For Al3BN4 (Pm), the lattice parameter b should come to 2.9780 Å, within 0.0020 Å. Calculations with PBE in VASP determine the pressure needed. Calculations are available only at the following settings: 0, 2, 4, 6 and 8 GPa.

The first run, at 4 GPa, gives 2.9865 Å. The value so far is too high. Since pressure usually shortens the lattice parameters, the next run moves to 6 GPa, which gives 2.9768 Å. That falls within the tolerance, which ends the search. It took two runs in total.